For ZrHfSe2S2 (single layer), the biaxial strain in its plane is changed until the film height is 3.27 Å, within 0.01 Å. All runs are done with PBE in CP2K 2026.2. Only the values -2, -1, 0, +1 and +2 % can be sampled in the calculations.

We start at 0 %. The result is 3.23 Å.

This is too low. One run does not show which way to go, so a second run is made at -1 %. It gives 3.27 Å. The result is within the tolerance, so the search stops. In total we made two runs.